Target: a Fermi velocity of 11.35 ×10⁵ m/s for In2Pt (antifluorite), within 0.02 ×10⁵ m/s. The pressure is varied. Runs use LDA in FLEUR. Relaxation of the structures was done earlier, with PBEsol. Runs are available only at 0, 1, 2, 3 and 4 GPa.

First run: 0 GPa, giving 11.27 ×10⁵ m/s. The first run used the setting at the end of the range, and its value was too low. Only settings on one side remain. The next run uses 1 GPa and gives 11.36 ×10⁵ m/s. This is within the tolerance. The search ends. Interpolating between the runs gives about 0.89 GPa for exactly 11.35 ×10⁵ m/s.